The density of AlB4N5 (Cm) should reach 2.837 g/cm³, within 0.020 g/cm³. The pressure needed for this is found by rev-vdW-DF2 calculations in VASP. Calculations are available only at 0, 4, 8 and 12 GPa.

At 0 GPa, the first run yields 2.518 g/cm³. The current value is too low, and pressure raises the density. The search therefore moves to 4 GPa, which yields 2.700 g/cm³. A linear estimate from the last two runs gives about 7.0 GPa. The closest setting available is 8 GPa, which yields 2.834 g/cm³. With the target of 2.837 g/cm³ met within tolerance, no further run is needed. The search took three runs.